Target for this search: a density of 7.53 g/cm³ for HgTe (zinc blende), within 0.09 g/cm³, set by choosing the pressure. The runs are done with PBEsol in the unnamed code. For now, the runs are limited to the settings -2, -1, 0, 0.9, 2.1, 4.5, 9, 15, 22.5 and 30 GPa.

The search begins at 0.9 GPa, which gives 8.06 g/cm³. The value so far is too high. Because pressure raises the density, the next run uses −2 GPa, which gives 7.48 g/cm³. That is close enough to 7.53 g/cm³, and the search stops after two runs. By interpolation, the value would be exactly 7.53 g/cm³ at about −1.750 GPa.